**The strain along [0001] under uniaxial stress at which CoNi2IrSi8 (R-3m) reaches a target density**

The aim is to find the strain along [0001] under uniaxial stress at which the density of CoNi2IrSi8 (R-3m) reaches 6.075 g/cm³, to within 0.005 g/cm³. The density is calculated with PBEsol in the unnamed plane-wave code. Calculations are available only at the following settings: -2, -1, 0, +1 and +2 %.

A first calculation at 0 % gives 6.121 g/cm³. As the result to date is too high, and because stretching a crystal usually lowers its density, the search moves to +2 %. This gives 6.074 g/cm³.

That is close enough to 6.075 g/cm³, and no further runs are made. In total two runs were needed. Between the runs, interpolation puts exactly 6.075 g/cm³ at about +1.96 %.